At which pressure does the density of TeBr2 (rutile) reach 4.1 g/cm³, within 0.1 g/cm³? This is answered by calculations with r2SCAN+D3(BJ) in GPAW. Within this protocol, a run can be made at each of 0, 1, 2 and 4 GPa, and at no setting outside this list.

Starting at 0 GPa, the result is 3.8 g/cm³.

The value so far is too low. Since pressure raises the density, the next run moves to 2 GPa, which gives 4.4 g/cm³.

A straight line through the last two runs reaches the target at about 1.0 GPa. The nearest available setting is 1 GPa, which gives 4.1 g/cm³.

This value satisfies the tolerance, so the protocol stops at this point.